Target minimum direct gap for RbLiSe (P4/nmm): search over thickness of a film with (100) faces

The aim is to find the thickness of a film with (100) faces at which the minimum direct gap of RbLiSe (P4/nmm) reaches 2.230 eV, within 0.010 eV. This is determined by calculations with PBEsol in VASP 6.6.1. Calculations are available only at the following settings: 6.8, 11.4, 16 and 20.5 Å.

At 16 Å, the first run yields 2.185 eV.

The value is too low. One run does not indicate the direction, so a second run follows at 20.5 Å, giving 2.224 eV. The deviation from the target is within the tolerance. The search therefore ends.